For AlGaAsP (P3m1), the biaxial strain in the (0001) plane is sought at which the strain normal to the plane equals -0.237 % to within 0.040 %. Each run uses GFN1-xTB in tblite. The available settings are limited to -1, -0.5, +0.5 and +1 %.

A first calculation at -0.5 % gives 0.190 %. The value so far is too high. Since a crystal that is stretched in a plane usually gets thinner across it, the next setting is +1 %, which gives -0.472 %.

The last two runs, joined by a straight line, point to about +0.47 %. At +0.5 %, the nearest available setting, the result is -0.248 %. This run is within the tolerance, and the search concludes after three runs.